A search over crystals that contain copper for a target minimum direct gap

We have 9 crystals that contain copper. We want one with a minimum direct gap of 2.554 eV, give or take 0.050 eV. Each candidate is calculated separately with LDA in FLEUR MaX-R8.1. The geometries were fixed in advance. They had been relaxed with HSE06.

We do know the mean atomic mass of every candidate. The table lists it:

| candidate | structure | mean atomic mass (u) |
|---|---|---|
| Al3CuP2S2 | P-4m2 | 34 |
| GaCuO2 | R-3m | 41 |
| Al3CuP2Se2 | P-4m2 | 46 |
| GaCuS2 | I-42d | 49 |
| TiCu2HgS4 | I-42m | 63 |
| Al3CuP2Te2 | P-4m2 | 58 |
| Zn2GaCuTe4 | I-42m | 97 |
| AlCuO2 | R-3m | 31 |
| GaCuS2 | R-3m | 49 |

Earlier results give us a hint for crystals that contain copper. Those with a higher mean atomic mass mostly have a smaller minimum direct gap. We let this guide the choice.

First up is Al3CuP2Se2, which gives 0.955 eV. That is too low. So we want a crystal whose mean atomic mass is lower. We take AlCuO2, with a mean atomic mass of 31 u. It gives 2.554 eV. That result falls inside the tolerance. The search ends here with this crystal, after two runs.